## Looking through crystals of space group R3m that contain sulfur for a given maximum zone-centre phonon frequency without LO shift

Among 11 crystals of space group R3m that contain sulfur, which one reaches a maximum zone-centre phonon frequency without LO shift of 371.3 cm⁻¹, to within 7.0 cm⁻¹? Candidates are calculated one by one with PET-OMat-S in UPET.

The bulk modulus of each candidate is known from earlier calculations and is listed below.

| candidate | bulk modulus (GPa) |
|---|---|
| Cd5Hg2S7 | 52 |
| ZnHg4Te3S2 | 39 |
| Zn3Hg5Se7S | 47 |
| MgZn4S5 | 66 |
| V4SeS7 | 46 |
| Zn7Se3S4 | 62 |
| KLaTeS | 29 |
| CdZnS2 | 59 |
| Cd4HgS5 | 53 |
| MgBe3Se2S2 | 68 |
| Co3Sn2SeS | 97 |

For crystals of space group R3m that contain sulfur, earlier results suggest that a higher bulk modulus mostly goes with a higher maximum zone-centre phonon frequency without LO shift, and the choice of candidates follows this.

Cd5Hg2S7 is calculated first and gives 280.0 cm⁻¹. Below target. The next choice is MgBe3Se2S2, with a higher bulk modulus of 68 GPa, giving 604.3 cm⁻¹. A straight line through the last two results puts the target at a bulk modulus of about 57 GPa. Of those left, CdZnS2 comes nearest (59 GPa). It gives 309.3 cm⁻¹. The last two results, on a straight line, call for a bulk modulus near 61 GPa. Zn7Se3S4 comes closest with 62 GPa and gives 318.9 cm⁻¹. That is too low, so the next candidate should have a higher bulk modulus: MgZn4S5, with 66 GPa. It gives 383.9 cm⁻¹. Summary after five runs: the search found no crystal. With 371.3 cm⁻¹ as the target, the search rule and the results in hand place the wanted bulk modulus between 62 GPa and 66 GPa, and no remaining candidate has a value there. The closest result was 383.9 cm⁻¹, for MgZn4S5.